**Finding a crystal with a set formation energy among crystals that contain tin**

Which of 12 crystals that contain tin has a formation energy of -1.245 eV/atom, within 0.040 eV/atom? Candidates are calculated one at a time, using PBE+D3(BJ) in the unnamed plane-wave code. Each candidate has a mean nearest-neighbour distance from earlier calculations. These are listed below.

| candidate | structure | mean nearest-neighbour distance (Å) |
|---|---|---|
| Sn2TeSeS2 | P3m1 | 2.693 |
| SnSb2O6 | R3 | 2.047 |
| CdSnO2 | P4mm | 2.217 |
| GeSnSe4 | P-3m1 | 2.657 |
| NbSnS4 | P2/m | 2.494 |
| ZnSnO2 | Imma | 2.071 |
| ZnSn3O4 | I4mm | 2.098 |
| GeSnSe2S2 | P3m1 | 2.565 |
| ZnCdSn2O4 | P4/nmm | 2.155 |
| ZnSnF6 | Pm | 1.950 |
| Sn2SeS3 | P2_1/m | 2.594 |
| TaSnSeS3 | P3m1 | 2.560 |

For crystals that contain tin, mean nearest-neighbour distance and formation energy tend to rise together. Earlier results show a larger mean nearest-neighbour distance mostly paired with a higher formation energy. This steers the choice.

The opening candidate, GeSnSe2S2, yields -0.317 eV/atom. The value lies above the target. A candidate with a smaller mean nearest-neighbour distance is needed. ZnSn3O4, at 2.098 Å, gives -1.246 eV/atom. This is the crystal sought. The search ends after two runs.